I searched for the biaxial strain in the (001) plane at which the Fermi velocity of TaNbW2 (Pmmm) is 7.247 ×10⁵ m/s, give or take 0.030 ×10⁵ m/s, using LDA in FLEUR. All structures had been relaxed beforehand with r2SCAN. For the setting itself, the options are limited to -1.5, 0, +1.5 and +3 %.

I started at +1.5 %, which gave 6.635 ×10⁵ m/s. The value was below the target, so I added a run at +3 % to see the direction. That gave 6.628 ×10⁵ m/s. The step moved away from the target, so the next run was at 0 %, on the other side, giving 6.714 ×10⁵ m/s. The step was in the right direction but too short, so the next run was at −1.5 %, giving 7.229 ×10⁵ m/s. With that, the target of 7.247 ×10⁵ m/s is met within the tolerance, and the search is done.